The task is to bring the density of Au (fcc) to 19.353 g/cm³, within 0.400 g/cm³, by changing the share of Au replaced by Ag. Each run is an EAM calculation in LAMMPS. We can only run the calculation at 0, 25, 50, 75 and 100 %. No other settings are available.

At 25 %, the first run gives 17.265 g/cm³. The value is too low. We do not yet know the direction, so a second run is made at 75 %. The result is 12.855 g/cm³. We draw a straight line through the last two results. It meets the target near 1 %. We run at 0 %, the closest setting, and get 19.262 g/cm³. It is within the tolerance. So three runs were enough to reach the target.